At which share of O replaced by N does the distance to the site's neighbours of YScSi2O7 (C2) reach 1.700 Å, within 0.004 Å? Calculations with SevenNet-0 in SevenNet answer this. Runs are available only at 0, 4.76, 7.14 and 14.29 %.

At 14.29 %, the starting value is 1.714 Å. With the first run at an extreme setting and its value too high, the search can only continue to one side. 4.76 % gives 1.702 Å. This lies close enough to the target of 1.700 Å, and the search is complete after two runs.